# Finding a crystal with a given bulk modulus among crystals that contain lead

The task is to find, among 13 crystals that contain lead, a crystal whose bulk modulus is 79.9 GPa within 4.0 GPa. We use MACE-MPA-0 in MACE and calculate one candidate after the other.

We start from the formation energy of each candidate, which earlier calculations provide. The values are collected below.

```json
[
  {"candidate": "Cu6PbSb (P4/mmm)", "formation energy (eV/atom)": 0.1670},
  {"candidate": "ZrTi2Pb3O9 (P4mm)", "formation energy (eV/atom)": -2.5011},
  {"candidate": "Sn2Pb2Te3Se (Pmmm)", "formation energy (eV/atom)": -0.3931},
  {"candidate": "Ba3Hf2PbO9 (P4/mmm)", "formation energy (eV/atom)": -2.9581},
  {"candidate": "LiTbPb (half-Heusler)", "formation energy (eV/atom)": -0.3190},
  {"candidate": "Ta2PbO6 (R3)", "formation energy (eV/atom)": -2.7181},
  {"candidate": "ZnPbBi2O6 (R3)", "formation energy (eV/atom)": -1.2766},
  {"candidate": "SnPb4Se2S3 (I4/mmm)", "formation energy (eV/atom)": -0.5193},
  {"candidate": "SrGe2PbO6 (P4/mmm)", "formation energy (eV/atom)": -1.8946},
  {"candidate": "Si5GePb2 (Cm)", "formation energy (eV/atom)": 0.2712},
  {"candidate": "BaZr2PbO6 (Pmm2)", "formation energy (eV/atom)": -2.9827},
  {"candidate": "Ba2Zr4SnPbO12 (Amm2)", "formation energy (eV/atom)": -2.9792},
  {"candidate": "ScPb2AsO6 (Fm-3m)", "formation energy (eV/atom)": -1.9145}
]
```

We pick candidates with one trend in mind. In earlier results for crystals that contain lead, a higher formation energy mostly came with a lower bulk modulus. For Ba3Hf2PbO9, our first candidate, the calculation gives 134.0 GPa. Too high. Next is ZnPbBi2O6, whose formation energy is higher, at -1.2766 eV/atom. Its result is 78.7 GPa. We are within the tolerance now, so the search stops here with this crystal after two runs.